# Pressure as a means of setting the band gap of Na2CuCl3 (P-3m1)

The aim is to determine the pressure for which Na2CuCl3 (P-3m1) attains a band gap of 2.04 eV, within a tolerance of 0.05 eV. The calculations are carried out in Quantum ESPRESSO with PBE. The structural parameters on which these values rest were obtained in an earlier relaxation with PBEsol. Calculations are available only at the following settings: 0, 3, 6 and 12 GPa.

At 0 GPa, the initial calculation yields 1.76 eV. At the extreme setting used first, the value was too low. This leaves only the settings on one side to be tried. The run at 6 GPa gives 2.28 eV. From the last two runs, a linear estimate puts the target at about 3.2 GPa. Of the settings available, 3 GPa lies closest, and there the result is 2.04 eV. This value meets the target of 2.04 eV within the tolerance, which concludes the search.